The hunt for a set density among crystals of space group Amm2

The search here runs through 8 crystals of space group Amm2, looking for a density of 6.27 g/cm³ within 0.10 g/cm³. Each candidate is calculated in turn with vdW-DF-C09, using SIESTA 5.4.2.

The mean atomic mass of every candidate is already known and is listed below.

```
candidate,mean atomic mass (u)
In2Cu3Sb,90
CaHfPt2,152
HfTi3CN3,47
SnPbSeS,109
La2Al4Cu3Ag3,75
Zn3Ag5,92
Ca3LaTaAl3O12,36
Sr3LaTaAl3O12,43
```

Among crystals of space group Amm2, a higher mean atomic mass has mostly gone together with a higher density in earlier results, and that pattern guides the search.

To begin, In2Cu3Sb is calculated. Its density is 8.18 g/cm³. Too high, then. Next is HfTi3CN3, whose mean atomic mass of 47 u is lower, and it yields 7.68 g/cm³. Above the target, then. Next in line is Ca3LaTaAl3O12, chosen for its lower mean atomic mass of 36 u, and it gives 5.35 g/cm³. A straight line through the last two results puts the target at a mean atomic mass of about 40 u. Of the candidates left, Sr3LaTaAl3O12 comes nearest (43 u), and it gives 6.20 g/cm³. This crystal fits, and the search ends here.